For MgCdSn2O6 (R3), find the pressure that gives a mean nearest-neighbour distance of 2.033 Å, to within 0.003 Å. You compute each setting with PBE in VASP. Only the settings 0, 4, 8 and 16 GPa are available for runs.

At 0 GPa, the first calculation yields 2.094 Å. The current value is too high. From physics we know that pressure usually brings the atoms closer together, so 4 GPa is the sensible next choice. It yields 2.077 Å. Drawing a straight line through the last two results puts the target near 14.4 GPa. The run at 16 GPa, the nearest setting, gives 2.032 Å. With this result the search is complete.